Runs with PBEsol in GPAW are to find the thickness of a film with (001) faces at which the surface energy of ZrSi2 (Cmcm) is 1.742 J/m², within 0.003 J/m². The settings are limited to 5.5, 7.3, 9.1 and 11 Å.

Beginning at 11 Å: 1.712 J/m². Since the first run already sat at an end of the range and came out too low, the search can only move the other way. 7.3 Å gives 1.749 J/m².

The target lies between the results at 7.3 Å and 11 Å, so next is 9.1 Å: 1.741 J/m². This is within tolerance, and the search ends after three runs.